## Formation energy of crystals that contain aluminium: search for a target value

Which of 12 crystals that contain aluminium has a formation energy of -2.228 eV/atom, within 0.100 eV/atom? Candidates were calculated one at a time with SevenNet-0 in SevenNet 0.13.0.

The candidates, with their volume per atom from earlier calculations, were as follows.

```json
[
  {"candidate": "MgZnAl4O8 (F-43m)", "volume per atom (Å³)": 9.7},
  {"candidate": "YAlPt2P (P4/nmm)", "volume per atom (Å³)": 18.6},
  {"candidate": "AlNi (R-3m)", "volume per atom (Å³)": 12.5},
  {"candidate": "AlGa3In2Sb6 (P3m1)", "volume per atom (Å³)": 32.2},
  {"candidate": "Mn4AlGaC2 (P-6m2)", "volume per atom (Å³)": 11.2},
  {"candidate": "LuAl3O6 (R3)", "volume per atom (Å³)": 9.7},
  {"candidate": "AlCu (Pmma)", "volume per atom (Å³)": 13.3},
  {"candidate": "YAlIn2O6 (R3)", "volume per atom (Å³)": 12.5},
  {"candidate": "ScZnAlO4 (R3m)", "volume per atom (Å³)": 11.1},
  {"candidate": "TiAl2Ag (I-4m2)", "volume per atom (Å³)": 16.5},
  {"candidate": "TiAl3 (Cu3Au type)", "volume per atom (Å³)": 15.8},
  {"candidate": "AlPO4 (P-42_1m)", "volume per atom (Å³)": 8.2}
]
```

The choice was guided by earlier results for crystals that contain aluminium, in which a larger volume per atom mostly went with a higher formation energy. For AlCu, the first candidate, the formation energy came out as -0.219 eV/atom. The result was too high. Next came AlPO4, with a smaller volume per atom of 8.2 Å³, which gave -2.187 eV/atom. This crystal met the target within the tolerance, so the search ended here.